To find the biaxial strain in the (0001) plane at which Ge3N4 (P6_3/m) attains a mean nearest-neighbour distance of 1.8429 Å, within 0.0020 Å, we performed a series of MACE-MPA-0+D3(BJ) calculations with MACE 0.3.16. Since runs are possible only at 0, +1, +2 and +3 %, the answer is restricted to these values.

An initial calculation at 0 % yields 1.8395 Å. It is known that stretching a crystal usually moves its atoms apart. As the current result was too low, this pointed to +2 % as the next setting, and the run there gave 1.8537 Å. As the target is bracketed by 0 % and +2 %, we next calculated at +1 %, which lies between them, and found 1.8478 Å. No available setting reached the target of 1.8429 Å within the tolerance. Although it lies between the results for the adjacent settings 0 % and +1 %, both miss it, with 0 % coming closest at 1.8395 Å. A straight line between the two results would reach the target at about +0.4 %.